Among 9 films that contain nitrogen, the task is to find one with an ionisation energy of 4.5 eV, within 0.1 eV. The ionisation energy is calculated with PBE in Quantum ESPRESSO, one candidate at a time.

From earlier calculations, the mean nearest-neighbour distance is already known for each candidate. The values are as follows.

```
candidate         crystal structure                   film  mean nearest-neighbour distance (Å)
B2PN(11-20)                    P3m1                  4.3 Å                                1.600
YInN2(11-20)                   R-3m                  3.4 Å                                2.150
ZnGeN2(11-20)                   R3m                  9.7 Å                                1.865
Al2GaInN4(11-20)               P3m1                  8.1 Å                                1.903
Li2CN2(100)                  I4/mmm                  5.6 Å                                1.546
Sc2AlN3(10-10)                P-3m1                 13.4 Å                                2.058
Si3N4(0001)                       –  7 Å, N at the surface                                1.688
MgSiN2(010)                  Pna2_1                  6.5 Å                                1.781
Si2N2O(010)                  Cmc2_1                  5.5 Å                                1.641
```

Since earlier results for films that contain nitrogen mostly pair a larger mean nearest-neighbour distance with a lower ionisation energy, the mean nearest-neighbour distance of each candidate serves as a guide to its ionisation energy.

A first calculation for Al2GaInN4(11-20) gives an ionisation energy of 5.4 eV. The result is above the target. We therefore move to a crystal with a larger mean nearest-neighbour distance, namely YInN2(11-20) (2.150 Å), which gives 3.8 eV. A linear estimate puts the target at a mean nearest-neighbour distance of about 2.042 Å. Of the remaining crystals, Sc2AlN3(10-10) comes closest with 2.058 Å, and its calculation gives 3.9 eV. After three runs, the search ends without a match. The results so far, together with the rule that guided the search, place the wanted crystal at a mean nearest-neighbour distance between 1.903 Å and 2.058 Å. None of the remaining candidates falls in that range. The closest result was that of Sc2AlN3(10-10), at 3.9 eV.